**Which of the crystals that contain gallium has the wanted formation energy**

Which of 8 crystals that contain gallium has a formation energy of −0.3830 eV/atom, within 0.0700 eV/atom? We calculated the formation energy one candidate at a time with SevenNet-0 in SevenNet. For each candidate the mean atomic mass was known beforehand, as the table shows.

| candidate | structure | mean atomic mass (u) |
|---|---|---|
| GaIn2As2P | P3m1 | 80.03 |
| Zn2AlGa3O8 | R-3m | 35.35 |
| AlGaAuSb3 | Imm2 | 109.83 |
| V4GaS8 | F-43m | 40.77 |
| Sc2GaInO6 | Cm | 37.04 |
| LiGaTe2 | R3m | 82.97 |
| GaInSe3 | R3c | 84.29 |
| Ga3CoCu | P3m1 | 66.33 |

Among crystals that contain gallium, a higher mean atomic mass has mostly gone with a higher formation energy in earlier results, and this guides which candidate to try.

Starting with AlGaAuSb3, we obtain −0.0930 eV/atom.

Too high, so a lower mean atomic mass was needed next. GaInSe3, with a mean atomic mass of 84.29 u, yields −0.4137 eV/atom.

The target, −0.3830 eV/atom, is thus matched within the tolerance, and the search ends with this crystal after two runs.